The task is to pick out, from 9 crystals of space group P-4m2 that contain oxygen, one that has a lattice parameter a of 3.578 Å within 0.005 Å. We calculate the lattice parameter a for a single candidate at a time with vdW-DF-cx, run in SIESTA. For each candidate the mean atomic mass is known in advance, as the following table shows.

```
candidate,mean atomic mass (u)
ZrHfO4,55.6
Zr3HfO8,48.3
ZrTiO4,33.8
HfSn3O8,55.2
ZrNbO4,41.4
HfTi3O8,37.5
ZrGeO4,38.0
ZrSnO4,45.7
ZrVO4,34.4
```

Earlier work on crystals of space group P-4m2 that contain oxygen shows a trend that helps here, since a higher mean atomic mass tends to come with a larger lattice parameter a. Following this trend, we can pick the next candidate more sensibly.

1. A first calculation for ZrVO4 gives 3.469 Å.
2. The result is too low. Following our rule, we turn to Zr3HfO8, which has a higher mean atomic mass of 48.3 u, and obtain 3.594 Å.
3. A linear estimate from the last two results gives a mean atomic mass of about 46.5 u. The closest remaining candidate is ZrSnO4, at 45.7 u. The result is 3.606 Å.
4. For ZrSnO4 the rule of thumb fails, since the value moved away from the target. We keep in mind that the mean atomic mass is not all that counts and continue. To bring the value down toward the target, we pick a crystal with a lower mean atomic mass, namely ZrNbO4 with 41.4 u. It yields 3.576 Å.

Since this result falls within the tolerance, we have found the crystal that matches 3.578 Å, after four runs.